Question: which of 9 crystals of two elements has a minimum direct gap of 2.045 eV, within 0.070 eV? We calculate the minimum direct gap with LDA in GPAW 26.7.0, one candidate at a time. Before these calculations, the structures had been relaxed with PBEsol. The mean atomic mass is known for all candidates. Here it is:

| candidate | structure | mean atomic mass (u) |
|---|---|---|
| Sr2Si | Pnma | 67.8 |
| TiO2 | rutile | 26.6 |
| Si3N4 | Fd-3m | 20.0 |
| BP | zinc blende | 20.9 |
| Nb2O5 | C2/c | 38.0 |
| ZnF2 | P3_121 | 34.5 |
| BeO | P4_2/mnm | 12.5 |
| Ge3N4 | P31c | 39.1 |
| SnO2 | C222_1 | 50.2 |

In earlier results for crystals of two elements, mean atomic mass and minimum direct gap mostly move in opposite directions: a higher mean atomic mass, a smaller minimum direct gap. That tells us where to look.

The first crystal calculated is Nb2O5. Result: 2.701 eV. Too high, so we go to a higher mean atomic mass: Ge3N4 (39.1 u), which gives 2.273 eV. The result is above the target, so we move to a higher mean atomic mass. SnO2 has 50.2 u and gives 2.079 eV. This crystal meets the condition, and the search ends here.